**Search among crystals of space group P4/nmm for a target volume per atom**

Sought: one of 16 crystals of space group P4/nmm with a volume per atom of 27.26 Å³, within 0.70 Å³. Candidates are calculated one at a time with PBEsol in the unnamed code.

The candidates and their known mean atomic mass are as follows.

| candidate | mean atomic mass (u) |
|---|---|
| Cr2C | 38.67 |
| BaS | 84.70 |
| BiBrO | 101.63 |
| EuMnSbF | 86.91 |
| LaFePO | 60.43 |
| LaSbTe | 129.42 |
| ZrSnTe | 112.51 |
| LuCrAsO | 79.47 |
| CuI | 95.22 |
| HfSiSe | 95.18 |
| BiOF | 81.33 |
| ZrSiS | 50.46 |
| PbSe | 143.09 |
| BeS | 20.54 |
| Co2Si | 48.65 |
| BeCl | 22.23 |

Within crystals of space group P4/nmm, earlier results show mean atomic mass and volume per atom mostly rising together, a higher mean atomic mass with a larger volume per atom. This guides the search. First candidate: EuMnSbF. Its volume per atom comes out as 18.52 Å³. The value falls short of the target, so the next candidate has a higher mean atomic mass. PbSe, at 143.09 u, gives 27.47 Å³. The result is within the tolerance. This crystal is the one sought, found after two runs.